The aim is the share of O replaced by N at which the gap between filled and empty levels of ZnSiO3 (Imm2) comes to 3.3 eV, within 0.1 eV. The runs use r2SCAN in VASP. No setting other than 0, 5.56, 8.33 and 16.67 % can be run.

Run one, at 5.56 %: 1.3 eV.

One run cannot show the direction for a value below the target. A run at 0 % is added and gives 3.3 eV.

This is within the tolerance, so the search ends.